Which of 9 crystals of three elements has an effective electron mass of 0.09 mₑ, within 0.01 mₑ? The effective electron mass is calculated for one candidate at a time, with LDA in SIESTA. The crystal structures had been relaxed with r2SCAN+D3(BJ) before these calculations.

For each candidate, the minimum direct gap has already been calculated. These values are collected in the following table.

```
candidate	minimum direct gap (eV)
GaB7N8 (Imm2)	1.839
Si3GeS8 (I-42m)	1.235
SnSeS (Cm)	0.698
MoTeSe (R3m)	1.285
ZnH6C2 (P2_1/c)	4.463
Ga2InSe3 (Cm)	0.481
HfSnS4 (P-3m1)	1.540
Mo2TeSe3 (Imm2)	0.891
HfSn4Se10 (P-3m1)	0.893
```

For crystals of three elements, earlier results indicate that a larger minimum direct gap mostly goes with a larger effective electron mass, and the choice of candidates is guided by this. The calculation for ZnH6C2, the first candidate, yields 0.65 mₑ. This is too high, so a crystal with a smaller minimum direct gap is chosen next: HfSn4Se10, with a minimum direct gap of 0.893 eV. It gives 0.39 mₑ. Too high. We move to a smaller minimum direct gap and take SnSeS, whose minimum direct gap is 0.698 eV. The result is 0.35 mₑ. The value is above the target, which points to a smaller minimum direct gap. Accordingly, Ga2InSe3 (minimum direct gap 0.481 eV) is calculated and gives 0.09 mₑ. This agrees with the target of 0.09 mₑ within the tolerance, which identifies the crystal sought after four runs.